We sought the biaxial strain in the (001) plane at which the mean nearest-neighbour distance of AlInSbAs (Pmm2) reaches 2.5955 Å, within 0.0020 Å. The mean nearest-neighbour distance was calculated with PET-MAD-S 1.6 in UPET 0.3.1. Only -1.2, 0, +1.2 and +2.4 % are available as settings for the runs.

The run at 0 % gives 2.5850 Å. The current result is too low. Because stretching a crystal usually moves its atoms apart, the search moved to +2.4 %, which gave 2.6077 Å. A straight line through the last two runs points to about +1.1 %. The run at +1.2 %, the nearest setting, gives 2.5961 Å. This meets the target within the tolerance. The search required three runs.